# Selecting from point defects in crystals that contain antimony by substitution energy

The question here is which of the 10 point defects in crystals that contain antimony comes to a substitution energy of 0.261 eV, to within 0.020 eV. Calculations are done one candidate at a time, with PBEsol in CP2K 2026.2.

The table below lists the distance to the site's neighbours of each candidate, taken from earlier calculations.

```
candidate   crystal structure                                                                defect  mean distance to neighbours (Å)
AlGaIn2Sb4               Pmm2                                            Mg-doped, cell of 32 atoms                            2.795
PtSb2                    Pa-3                                            Sn-doped, cell of 24 atoms                            2.758
GaIn4SbP4                 R3m                                             O-doped, cell of 30 atoms                            2.252
AlBSb2                    R3m                                            Ga-doped, cell of 28 atoms                            2.594
ZrHfSbAs               P6_3mc                                            Ta-doped, cell of 32 atoms                            2.766
CdSnSb2                 I-42d  Au-doped, +0.75% biaxial strain in the (001) plane, cell of 32 atoms                            2.688
InCdSbTe                  R3m                                            Bi-doped, cell of 28 atoms                            2.903
CaSb2                    Cmcm                                            Ge-doped, cell of 24 atoms                            3.069
AlNi2AuSb2                R3m                                            Sn-doped, cell of 24 atoms                            2.574
KSb                    P2_1/c                                            Rb-doped, cell of 32 atoms                            3.818
```

Earlier work on point defects in crystals that contain antimony suggests that their distances to the site's neighbours and substitution energies mostly rise together, a larger distance to the site's neighbours going with a higher substitution energy. That guided the selection here. A first calculation for Ta-doped ZrHfSbAs returns 2.046 eV. The value is above the target, so O-doped GaIn4SbP4 is chosen for its smaller distance to the site's neighbours of 2.252 Å. Its result is -0.917 eV. On a linear estimate the target corresponds to a distance to the site's neighbours of about 2.456 Å. Among those left, Sn-doped AlNi2AuSb2 lies closest with 2.574 Å. Its result is -0.007 eV. Taking the last two results as points on a straight line places the target at a distance to the site's neighbours near 2.669 Å. With 2.688 Å, Au-doped CdSnSb2 is the nearest remaining candidate. It gives 0.272 eV. The search ends with this crystal, whose result is within the tolerance.